# A search among crystals of three elements for a given effective hole mass

The task is to find, among 10 crystals of three elements, a crystal with an effective hole mass of 0.357 mₑ, within 0.020 mₑ. Candidates are calculated one at a time with PW91 in Quantum ESPRESSO.

Previously calculated values of minimum direct gap are as follows.

```json
[
  {"candidate": "VCu3Se4", "structure": "P-43m", "minimum direct gap (eV)": 1.170},
  {"candidate": "NbCu3Se4", "structure": "P-43m", "minimum direct gap (eV)": 1.799},
  {"candidate": "MgSiAs2", "structure": "I-42d", "minimum direct gap (eV)": 1.269},
  {"candidate": "ScAlN2", "structure": "R-3m", "minimum direct gap (eV)": 2.604},
  {"candidate": "InBN2", "structure": "P3m1", "minimum direct gap (eV)": 0.798},
  {"candidate": "MgSnAs2", "structure": "I-42d", "minimum direct gap (eV)": 0.374},
  {"candidate": "BaLiBi", "structure": "P-6m2", "minimum direct gap (eV)": 0.400},
  {"candidate": "Ga2AsP", "structure": "P-4m2", "minimum direct gap (eV)": 0.773},
  {"candidate": "LuNbO4", "structure": "P-4m2", "minimum direct gap (eV)": 2.127},
  {"candidate": "Zn3SeS2", "structure": "P3m1", "minimum direct gap (eV)": 1.408}
]
```

Earlier results for crystals of three elements show that a larger minimum direct gap mostly comes with a larger effective hole mass. This trend guides the choice of candidates.

Candidate 1 is VCu3Se4, and the result is 0.610 mₑ. This is above the target, so the next candidate has a smaller minimum direct gap: Ga2AsP, with a minimum direct gap of 0.773 eV. It gives 0.118 mₑ. From a straight line through the last two results, the target corresponds to a minimum direct gap of about 0.966 eV. The nearest candidate left is InBN2, with 0.798 eV. It gives 0.361 mₑ. The result agrees with the target of 0.357 mₑ within the tolerance. The search ends with this crystal.